We search among 9 films that contain phosphorus for a crystal with an electron affinity of 5.311 eV, within 0.040 eV. We calculate the electron affinity for one candidate at a time with LDA in GPAW 26.7.0. Before computing these values, we optimize the structures with PBE. We list the band gap of all candidates, taken from earlier calculations, in the table below.

```
candidate         crystal structure                    film  band gap (eV)
GaP(0001)                      R-3m                   6.4 Å          1.460
Ga2PN(11-20)                   P3m1                   3.6 Å          2.200
GaAlP2(11-20)                  P3m1                   3.9 Å          1.995
Ga4SbAsP2(11-20)                  –  8 Å, As at the surface          1.183
GaIn2AsP2(100)                 Imm2                   6.2 Å          0.599
LiP5(100)                    Pna2_1                   5.2 Å          0.615
In2B2AsP3(11-20)                  –  7 Å, As at the surface          0.444
Al2GaP3(100)                  I-4m2                   5.8 Å          0.432
InP(110)                zinc blende                   8.4 Å          1.171
```

The choice of candidates follows a trend seen in earlier results for films that contain phosphorus. In these, a larger band gap usually comes with a smaller electron affinity.

1. The search begins with LiP5(100), which yields 4.138 eV.
2. Since the result is too low, the next candidate has a smaller band gap. Al2GaP3(100) (0.432 eV) gives 5.320 eV.

This crystal fulfils the criterion, which concludes the search.